Exercise: at which share of Se replaced by S does the electronic permittivity of TaCu3Se4 (P-43m) reach 6.2, within 0.1? We answer this with calculations using r2SCAN in the unnamed plane-wave code. Only the following settings can be computed: 0, 25, 50, 75 and 100 %.

The first setting is 25 %. The value there is 6.4. Too high. With one point we cannot tell which way to move. So we try 50 %. The result is 6.2. That is within the tolerance, and no further run is needed.